### Change in volume per atom of indium-doped crystals: selection of a candidate

Which of 10 indium-doped crystals has a change in volume per atom of 1.886 %, within 0.080 %? Candidates are calculated one at a time with r2SCAN in VASP. From earlier calculations, the distance to the site's neighbours of each candidate is known. The values are given in the following table.

```
candidate   crystal structure                      defect  mean distance to neighbours (Å)
Al5As4P                   R3m  In-doped, cell of 30 atoms                             2.60
SiGeSn                   P3m1  In-doped, cell of 24 atoms                             2.69
ZnCd3O4                 P-43m  In-doped, cell of 32 atoms                             2.08
GaAl3N4                Pmc2_1  In-doped, cell of 32 atoms                             2.10
Zr2HfTiO8                 I-4  In-doped, cell of 48 atoms                             2.06
SnPb5Se6                 P2/m  In-doped, cell of 24 atoms                             2.98
ZrAl2                P6_3/mmc  In-doped, cell of 36 atoms                             2.72
BeTeO4                    I-4  In-doped, cell of 30 atoms                             2.06
Si9Ge                     R3m  In-doped, cell of 30 atoms                             2.55
Li2CdGeSe4              I-42m  In-doped, cell of 40 atoms                             2.65
```

The choice was guided by earlier results for indium-doped crystals, in which a larger distance to the site's neighbours mostly comes with a smaller change in volume per atom. In-doped ZnCd3O4 is calculated first. Its change in volume per atom is 2.093 %. The result is too high, so a crystal with a larger distance to the site's neighbours is chosen next: In-doped Si9Ge, with 2.55 Å. It gives 1.836 %. The result matches the target of 1.886 %, so this is the crystal sought. The search took two runs.